At which share of S replaced by Se does the ionisation energy of SnS2 (single layer) reach 6.8 eV, within 0.1 eV? Calculations with LDA in VASP answer this. Runs are possible only at 0, 50, 75 and 100 %.

The search begins with a run at 50 %, which gives 6.3 eV.

The value is below the target. The direction is not yet known, so a second run follows at 0 %. It gives 6.9 eV. This is within the tolerance of the target, 6.8 eV. The search ends here, after two runs.